The aim was to find, among 13 crystals of space group R-3m, a crystal whose minimum direct gap equals 1.17 eV to within 0.20 eV. Each candidate was calculated in turn using WC in FLEUR. The structures were not relaxed in this step but had already been optimised with PBEsol.

The candidates and their known mean atomic masses are listed in the table below.

```json
[
  {"candidate": "NaCoO2", "mean atomic mass (u)": 28.5},
  {"candidate": "Pb2SeS", "mean atomic mass (u)": 131.4},
  {"candidate": "SnPbTe2", "mean atomic mass (u)": 145.3},
  {"candidate": "KInS2", "mean atomic mass (u)": 54.5},
  {"candidate": "Na4LiF5", "mean atomic mass (u)": 19.4},
  {"candidate": "LiAlO2", "mean atomic mass (u)": 16.5},
  {"candidate": "RbTlO2", "mean atomic mass (u)": 80.5},
  {"candidate": "YInN2", "mean atomic mass (u)": 57.9},
  {"candidate": "CaHgO2", "mean atomic mass (u)": 68.2},
  {"candidate": "Ca2PI", "mean atomic mass (u)": 59.5},
  {"candidate": "Zr3TiO8", "mean atomic mass (u)": 37.5},
  {"candidate": "InCuO2", "mean atomic mass (u)": 52.6},
  {"candidate": "CdPb3Se4", "mean atomic mass (u)": 131.2}
]
```

Earlier data for crystals of space group R-3m suggest that the mean atomic mass and the minimum direct gap vary in opposite directions: where the mean atomic mass is higher, the minimum direct gap is mostly smaller. The choice of candidates followed this pattern. We began with Pb2SeS, for which the minimum direct gap was calculated to be 0.17 eV. With the result below the target, the search moved to CdPb3Se4, whose mean atomic mass is lower at 131.2 u, and obtained 0.32 eV. The result lies below the target. The next candidate, RbTlO2, has a lower mean atomic mass (80.5 u) and gave 1.06 eV. This crystal thus satisfies the target of 1.17 eV and concludes the search.